# Selecting among crystals that contain germanium by effective hole mass

Which of 13 crystals that contain germanium has an effective hole mass of 1.62 mₑ, within 0.08 mₑ? To answer this, the candidates are calculated one at a time with PBEsol in VASP. Below, the band gap of each candidate is given. All values stem from earlier calculations.

```
candidate	structure	band gap (eV)
MgCdGe2O6	R3	2.475
SiGe3Sn4O16	Immm	1.188
ZrTi2GeO8	I-4m2	1.807
YTaSiGeO8	I-4m2	3.472
GeSn3S8	C2	1.883
Ge2SnTe2Se	P3m1	0.322
Ge3SnSe8	P-4	1.329
Zn3SiGe2P6	C2	0.328
WSi2GeO8	P3m1	2.494
Cd2SiGeP4	I-4	1.257
HfGeSn2O8	P2/m	1.489
Cs2GeSnCl6	P4/m	0.497
Na4GeO3	Cc	1.906
```

The choice is guided by earlier results. For crystals that contain germanium, those with a larger band gap mostly show a larger effective hole mass.

First, Cd2SiGeP4 is calculated. The result is 0.23 mₑ.

The result is too low. The next candidate is WSi2GeO8, with a larger band gap of 2.494 eV. It gives 2.14 mₑ.

A straight line through the last two results puts the target at a band gap of about 2.157 eV. Of the candidates left, Na4GeO3 comes nearest, at 1.906 eV. It gives 1.77 mₑ.

On a straight line through the last two points, the target lies at a band gap of about 1.668 eV. ZrTi2GeO8, with 1.807 eV, is nearest among those left. Its result is 1.79 mₑ.

For ZrTi2GeO8, the value moved away from the target, against the rule. The band gap alone does not decide the result. The search continues. Since the result lies above the target, I choose a candidate with a smaller band gap. It is HfGeSn2O8 (1.489 eV), and the result is 1.60 mₑ.

So this crystal meets the target of 1.62 mₑ. The search stops.